# Biaxial strain in the (111) plane required for a target mean nearest-neighbour distance in SrS (rock salt)

The question addressed is at which biaxial strain in the (111) plane the mean nearest-neighbour distance of SrS (rock salt) comes to 3.028 Å, within 0.003 Å. It is answered with PET-MAD-S 1.6+D3(BJ) calculations in UPET. No settings other than 0, +1.5, +3 and +4.5 % can be used for runs.

A value of 3.008 Å results from the initial run at 0 %. The value obtained so far is too low. Since stretching a crystal usually moves its atoms apart, +1.5 % was run next, and 3.026 Å was obtained. The search is concluded after two runs. The setting +1.5 % gives 3.026 Å, which meets the target of 3.028 Å.